**Which pressure gives ZrGeO4 (P-4m2) the lattice parameter c we want?**

I want the lattice parameter c of ZrGeO4 (P-4m2) to come to 5.3201 Å, within 0.0080 Å, and I search for the pressure that achieves this with PBEsol calculations in VASP 6.6.1. Keep in mind that the calculations cover just 0, 3, 6 and 12 GPa. Values in between were not computed.

The first calculation is at 6 GPa. It gives 5.2736 Å. The value so far is too low. Since pressure usually shortens the lattice parameters, I know which side to search on, and I try 3 GPa next. It gives 5.3180 Å. That is close enough to 5.3201 Å, and the search ends.